**Tuning the density of VMnCS (P3m1) by biaxial strain in the (0001) plane**

The aim is to find the biaxial strain in the (0001) plane at which VMnCS (P3m1) has a density of 5.93 g/cm³, within 0.02 g/cm³. Method: PBEsol in GPAW. The search is limited to -1.2, 0, +1.2 and +2.4 %, as runs at other settings are not possible.

The first run, at +2.4 %, gives 5.71 g/cm³. The current value is too low. It is known that stretching a crystal usually lowers its density. This points to 0 %, and the run there gives 5.93 g/cm³. This meets the target of 5.93 g/cm³ within the tolerance, and the search ends after two runs.